Screening of crystals of space group C2 for a target band gap

The target is a band gap of 0.43 eV, with a tolerance of 0.10 eV, and the candidates are 8 crystals of space group C2. Their band gap is calculated individually with PBE in GPAW. Before these calculations, the structures were relaxed with PBEsol. The mean atomic mass of each candidate is already known and is listed in the following table.

```
candidate	mean atomic mass (u)
Si3CO8	18.69
Ga2In4SbAs5	91.26
Ge3CO8	29.82
Ga3In5Se8	88.44
Ti2Si3Ge	42.10
Sn3CO8	41.34
K2Hg3Ge2S8	72.11
AlGa3Ag4Te4Se4	93.37
```

In earlier results for crystals of space group C2, the mean atomic mass and the band gap mostly move in opposite directions, a higher mean atomic mass corresponding to a smaller band gap. This trend directs the search.

1. The first candidate is Ge3CO8, whose band gap comes out as 3.45 eV.
2. Being above the target, the result points to a crystal with a higher mean atomic mass. For K2Hg3Ge2S8, with 72.11 u, the calculation gives 1.54 eV.
3. Too high a result calls for a higher mean atomic mass. The candidate Ga3In5Se8, at 88.44 u, gives 0.42 eV.

Since this crystal matches the target of 0.43 eV, the search concludes with it.